The goal is a maximum zone-centre phonon frequency without LO shift of 578.2 cm⁻¹, within 20.0 cm⁻¹, and the candidates are 10 crystals that contain zinc. Calculations with vdW-DF-cx in SIESTA 5.4.2 are done for one candidate at a time.

From earlier calculations, the mean nearest-neighbour distance is already known for each candidate. The values are as follows.

```
candidate   structure  mean nearest-neighbour distance (Å)
ZrZnCu2Se4      I-42m                                 2.46
ZnCdSnO4         Pmma                                 2.05
MgZnSe2          P3m1                                 2.51
MgZnO2         P4/mmm                                 2.13
ZnGeN2          P-6m2                                 1.89
ZnHgTeSe          R3m                                 2.57
ZnCdSe2           R3m                                 2.50
ZnSiN2           P3m1                                 1.79
MgZnSeS          P3m1                                 2.42
TiZnCu2S4       I-42m                                 2.29
```

The selection is guided by a trend seen in earlier results for crystals that contain zinc: a larger mean nearest-neighbour distance mostly comes with a lower maximum zone-centre phonon frequency without LO shift.

We start with ZrZnCu2Se4, which gives 264.5 cm⁻¹. The result is below the target. We therefore move to a crystal with a smaller mean nearest-neighbour distance, namely MgZnO2 (2.13 Å), which gives 488.8 cm⁻¹. A straight line through the last two results puts the target at a mean nearest-neighbour distance of about 2.00 Å. Of the candidates left, ZnCdSnO4 comes nearest, at 2.05 Å, and it gives 662.9 cm⁻¹. After three runs, the search ends without a match. The results so far, together with the rule that guided the search, place the wanted crystal at a mean nearest-neighbour distance between 2.05 Å and 2.13 Å. None of the remaining candidates falls in that range. The closest result was that of ZnCdSnO4, at 662.9 cm⁻¹.